**Selection among crystals that contain gallium by minimum direct gap**

Which of the 11 crystals that contain gallium has a minimum direct gap of 2.443 eV, to within 0.070 eV? Calculations with LDA in CP2K answer this, taking one candidate at a time.

Known mean atomic mass of the candidates:

```
candidate,structure,mean atomic mass (u)
Ga4AsP3,I-42m,55.8
Al2GaAsP2,P3m1,43.4
YAl2Ga2InN6,Cm,40.1
AlGaO3,I4/mcm,28.9
AlGaB2N4,Pmm2,21.8
GaAlN2,P-6m2,31.2
AlGa5N6,P31m,38.3
AlGa2InAs4,Pm,72.6
AlGa4In3P8,Pm,56.1
AlGaBN3,Cm,24.9
Ga4N3F3,C2,37.8
```

Earlier results for crystals that contain gallium show that those with a higher mean atomic mass mostly have a smaller minimum direct gap. This guides the choice of the next candidate. Calculation begins with Ga4N3F3, which gives 1.436 eV. The value is below the target, which calls for a lower mean atomic mass. AlGaB2N4, at 21.8 u, gives 2.846 eV. From a straight line through the two latest results, the mean atomic mass sought is about 26.4 u, so AlGaBN3, whose mean atomic mass of 24.9 u is nearest among those remaining, is calculated next. It gives 2.442 eV. This is the crystal sought. The search is complete after three runs.